This part of the work searches over biaxial strain in the (100) plane for GaAl3N4 (I-42m) until its minimum direct gap matches 3.28 eV to within 0.01 eV, using PBEsol calculations in VASP. The available settings are -4.5, -3, -1.5 and 0 %, and nothing in between can be run.

The first run, at −3 %, gives 3.12 eV. Too low so far. To see which way the value moves, we ran a second point at −1.5 % and got 3.20 eV. Following a straight line through the last two runs, the target should be near 0.0 %. At 0 %, the nearest setting available, we get 3.29 eV. That result falls inside the tolerance, which completes the search.